## Reaching a chosen Young's modulus in In8Sb3As2P3 (Pm) by adjusting share of In replaced by Al

For In8Sb3As2P3 (Pm), we search for the share of In replaced by Al that yields a Young's modulus of 81 GPa, allowing a deviation of 1 GPa. Each trial is a calculation with PET-OMAD-S in UPET. The settings available for the runs are limited to 12.5, 62.5, 87.5 and 100 %.

A first calculation at 12.5 % returns 63 GPa.

The first run already used a setting at one end of the available range, and its value came out too low. Only settings on one side of it are therefore left to try, so the search moves on to 87.5 %, which gives 81 GPa.

The result is close enough to the target value of 81 GPa to fall within the tolerance, and the search is complete after two runs.